## Crystals of two elements: screening by band gap

For 12 crystals of two elements, the question is which one has a band gap of 1.942 eV within 0.200 eV. Runs use LDA with GPAW, one crystal at a time. Structures used here come from an earlier relaxation with HSE06.

Candidates listed with their known mean atomic mass:

```
candidate    structure  mean atomic mass (u)
RuSi             P2_13                 64.58
CaS           P6_3/mmc                 36.07
SiC        zinc blende                 20.05
CdSe          wurtzite                 95.69
InP           wurtzite                 72.90
SnO2             Fd-3m                 50.24
SiSn            P6_3mc                 73.40
TeO2          P4_12_12                 53.20
ZnTe          wurtzite                 96.49
SiO2            rutile                 20.03
CdP2            Pna2_1                 58.12
Y2O3              R-3c                 45.16
```

Within crystals of two elements, earlier data link a higher mean atomic mass with a smaller band gap in most cases. This guides the choice, and the rule is not applied beyond crystals of two elements.

1. First candidate: SiSn, giving 0.258 eV.
2. This is too low, so a crystal with a lower mean atomic mass is next: SnO2, with 50.24 u. It gives 1.929 eV.

This matches the target of 1.942 eV within the tolerance, so the crystal is the one looked for.